### Adjustment of the mean nearest-neighbour distance of RuSi (CsCl type) by strain along [110] under uniaxial stress

The question addressed here is what strain along [110] under uniaxial stress gives RuSi (CsCl type) a mean nearest-neighbour distance of 2.4952 Å, within 0.0020 Å. It is answered by a sequence of PBE calculations in Quantum ESPRESSO 7.5. Calculations are available only at the following settings: -3, -2, -1 and 0 %.

The search begins at −1 %, where the result is 2.5262 Å. So far the result is too high. It is known that stretching a crystal usually moves its atoms apart. The search therefore moves to −3 %, which yields 2.4955 Å. This value meets the target of 2.4952 Å within the tolerance, which concludes the search.